**Screening crystals of space group Cmmm for a target volume per atom**

Which of the 9 crystals of space group Cmmm reaches a volume per atom of 14.0 Å³, within 0.2 Å³? We answer this by calculating candidates one at a time with MACE-MPA-0 in MACE 0.3.16.

The candidates and their known mean atomic mass are listed in the table.

| candidate | mean atomic mass (u) |
|---|---|
| La2YTaO7 | 59.97 |
| Ta3NbC4 | 85.47 |
| Al4CoPtIr2 | 93.30 |
| Ga3Pt5 | 148.07 |
| Ti2CN | 30.44 |
| BiSbSeO2 | 88.34 |
| TiIrO4 | 50.68 |
| Ni3Pd | 70.62 |
| MgSb2O6 | 40.42 |

Among crystals of space group Cmmm, a higher mean atomic mass has mostly gone together with a larger volume per atom in earlier results. That trend helps decide which candidate to try next.

Our first calculation was for MgSb2O6. Its volume per atom is 11.8 Å³.

That is too low, so the next candidate should have a higher mean atomic mass. We chose Ni3Pd, whose mean atomic mass is 70.62 u, and it gives 12.2 Å³.

Since the value is too low, we picked Al4CoPtIr2, which has a higher mean atomic mass of 93.30 u. The result is 13.4 Å³.

Too low. We therefore moved to a higher mean atomic mass and took Ga3Pt5, with 148.07 u. It yields 15.2 Å³.

The search has ended without a match. Taken together, the results so far and the rule that guided the search place the wanted crystal at mean atomic mass between 93.30 u and 148.07 u, but none of the untried candidates falls in that range. The nearest result came from Al4CoPtIr2, at 13.4 Å³.